Using PET-OMat-S in UPET, we looked for the biaxial strain in the (001) plane at which the volume per atom of CuBiTeO (P4/nmm) equals 20.031 Å³ to within 0.020 Å³. The settings open to us are -1, -0.5, 0, +0.5 and +1 %, and no runs are possible in between.

At 0 %, the first calculation yields 19.970 Å³. Our current value is too low. Physics points the way here: stretching a crystal usually gives it more volume. Following that, we moved to +1 % and obtained 20.171 Å³.

A straight line through the last two runs reaches the target at about +0.30 %. The nearest available setting is +0.5 %, and it gives 20.073 Å³. We have to stop here without a match. The settings 0 % and +0.5 % sit next to each other, and their results bracket the target of 20.031 Å³, but both miss it by more than the tolerance allows. The better one is +0.5 %, at 20.073 Å³, and a straight line between them crosses the target near +0.30 %.